The question was which of 10 crystals that contain germanium comes to a density of 4.7 g/cm³, within 0.1 g/cm³. I calculated the density one candidate at a time with LDA in SIESTA. I started from the known mean atomic mass of each candidate, listed in the table below.

```
candidate          mean atomic mass (u)
Si2GeC (P-4m2)                       35
SiGe6Sn3 (R3m)                       82
Ge3SnSe3S (Pm)                       76
Ni3RuSi3Ge (Pm)                      54
CoPtSiGe (Pmn2_1)                    89
Ge5Sn2Pb (P3m1)                     101
Ge2SiN4 (P2_1/m)                     33
Li2CuGe (F-43m)                      38
ZrGe3Sn4 (P3m1)                      98
GeH4 (Cmcm)                          15
```

For crystals that contain germanium, earlier results show the mean atomic mass and density mostly rise together: where the mean atomic mass is higher, the density is mostly higher as well. That guided the choice. For Ni3RuSi3Ge, the first one I calculated, the result was 7.3 g/cm³. To bring the value down, the next candidate needed a lower mean atomic mass, so I took GeH4 (15 u), which gave 3.4 g/cm³. A straight line through the last two results puts the target at a mean atomic mass of about 28 u. Of the crystals left, Ge2SiN4 comes nearest, at 33 u, and it gave 4.7 g/cm³. That makes this crystal the one being looked for, and the search stops here.